At which biaxial strain in the (001) plane does MnCoNiPt (Pmmm) have a net spin moment per atom of 1.342 μB, within 0.010 μB? We answer this question with PBE calculations in VASP. The crystal structures come from an earlier relaxation with PBEsol. Our runs are limited to the settings -1.5, 0, +1.5 and +3 %.

At 0 %, our first run yields 1.101 μB.

This is too low, and one run does not show which way to move, so we make a second run at +1.5 %. It gives 1.132 μB.

The last change helps but falls short, so the next run goes further, to +3 %. It yields 1.343 μB.

This meets the target of 1.342 μB within the tolerance, and the search finishes after three runs.

An interpolation between the runs gives about +2.99 % as the setting for exactly 1.342 μB.